# Locating the biaxial strain in the (001) plane at which RbClO4 (F-43m) attains a given minimum direct gap

The task is to find the biaxial strain in the (001) plane that brings the minimum direct gap of RbClO4 (F-43m) to 4.95 eV within 0.01 eV. To this end, calculations were performed with PBE in CP2K. The available settings are limited to -1.2, 0, +1.2 and +2.4 %, and calculations at intermediate values are not possible.

The initial run was made at 0 % and produced 5.02 eV. As the value is too high and the direction of the dependence is not yet known, a second run followed at +1.2 %, with the result 4.99 eV. On a straight-line estimate through the last two results, the target lies at about +2.8 %. The next run was therefore made at +2.4 %, the nearest possible setting, and gave 4.95 eV. The tolerance is met, and the search is accordingly closed.